# Screening crystals of three elements for a given minimum direct gap

Which of 10 crystals of three elements has a minimum direct gap of 1.548 eV, within 0.090 eV? The minimum direct gap is calculated for one candidate at a time, with HSE06 in the unnamed plane-wave code.

Earlier calculations give the volume per atom of each candidate. The table below lists them.

| candidate | volume per atom (Å³) |
|---|---|
| PbZrO3 (Imma) | 14.06 |
| HgPbTe2 (P-4m2) | 41.57 |
| InCuTe2 (I-42d) | 30.59 |
| YTaO4 (Cmc2_1) | 13.17 |
| CdCN2 (R-3m) | 13.33 |
| AgGaS2 (I-42d) | 21.77 |
| Sb2SeO2 (I4/mmm) | 16.69 |
| MgGeAs2 (I-42d) | 24.72 |
| CsSnBr3 (Pnma) | 38.50 |
| Ag3PSe4 (Pmn2_1) | 25.31 |

Among crystals of three elements, a larger volume per atom mostly goes with a smaller minimum direct gap, according to earlier results. The search made use of this.

First, CdCN2 is tried. It gives a minimum direct gap of 3.675 eV. The result is above the target. So the next candidate has a larger volume per atom: InCuTe2, at 30.59 Å³. It gives 1.030 eV. A linear estimate from the last two results gives a volume per atom of about 27.21 Å³. The closest remaining crystal is Ag3PSe4, at 25.31 Å³. Its result is 1.312 eV. From the last two results, a linear estimate gives a volume per atom of about 20.89 Å³. The next candidate is AgGaS2, with 21.77 Å³. It gives 2.229 eV. By a linear estimate, the target lies at a volume per atom of about 24.40 Å³. The nearest candidate left is MgGeAs2 (24.72 Å³). It gives 1.497 eV. The crystal meets the condition. The search took five runs.